Sequential r2SCAN calculations in GPAW are used to identify, among 13 crystals of three elements, a crystal with an effective hole mass of 0.592 mₑ within 0.070 mₑ.

From earlier calculations, the candidates have the following band gaps:

| candidate | structure | band gap (eV) |
|---|---|---|
| Al3B5N8 | Cm | 3.87 |
| Ge2PN3 | P2_1 | 1.07 |
| NaPF4 | R-3m | 3.42 |
| Zn4TeSe3 | P-43m | 1.62 |
| ScIn3N4 | Cm | 1.03 |
| InAg7O4 | R-3m | 0.60 |
| Hf3Si3N8 | Imm2 | 1.91 |
| Li3AgSe2 | R-3m | 1.93 |
| SnSiO4 | I4_1md | 3.32 |
| LiAlSe2 | R3m | 1.29 |
| CdHgS2 | R3m | 0.56 |
| YAlO3 | R-3c | 5.65 |
| Ga2GeS | I-42d | 1.18 |

Earlier results for crystals of three elements show that a larger band gap mostly accompanies a larger effective hole mass. This trend guides the choice of candidates.

1. Starting with Zn4TeSe3, the effective hole mass is 0.261 mₑ.
2. The last value lies below the target. Moving to a larger band gap, Li3AgSe2 (1.93 eV) is calculated, and 0.609 mₑ is obtained.

As this result lies within tolerance of the target value, this crystal is the one sought.